**Screening crystals of space group R-3m that contain tellurium by maximum zone-centre phonon frequency without LO shift**

Which of 12 crystals of space group R-3m that contain tellurium has a maximum zone-centre phonon frequency without LO shift of 185.8 cm⁻¹, within 6.0 cm⁻¹? The maximum zone-centre phonon frequency without LO shift is calculated with PET-OMat-S in UPET 0.3.1, one candidate at a time.

Already known for all candidates is the mean atomic mass, listed below.

| candidate | mean atomic mass (u) |
|---|---|
| SmLuTe2 | 145.13 |
| CaZnTe2 | 90.16 |
| Ge5Te3Se2 | 90.39 |
| LiSbTe2 | 95.97 |
| InCuTe2 | 108.39 |
| LiScTe2 | 76.77 |
| Al2TeN | 48.89 |
| Pb2TeSe | 155.24 |
| CuAuTe2 | 128.93 |
| Cd4SnTe5 | 120.63 |
| In2TeS | 97.32 |
| Al4Te3 | 70.10 |

Earlier results for crystals of space group R-3m that contain tellurium show that those with a higher mean atomic mass mostly have a lower maximum zone-centre phonon frequency without LO shift, which helps guide the choice. Candidate one is Pb2TeSe, and it gives 119.4 cm⁻¹. Below target. Next is CuAuTe2, chosen for its lower mean atomic mass (128.93 u), and it gives 125.8 cm⁻¹. Since the value falls short, we turn to In2TeS, with a lower mean atomic mass of 97.32 u. The result is 117.9 cm⁻¹. The result for In2TeS moved away from the target, against the rule of thumb, so mean atomic mass is not all that counts. The search goes on. Since the value falls short, we turn to Al4Te3, with a lower mean atomic mass of 70.10 u. The result is 277.1 cm⁻¹. The last two results, taken on a straight line, suggest a mean atomic mass of roughly 85.71 u. Nearest to that among the rest is CaZnTe2 (90.16 u), giving 184.3 cm⁻¹. That is a match, which ends the search after five runs.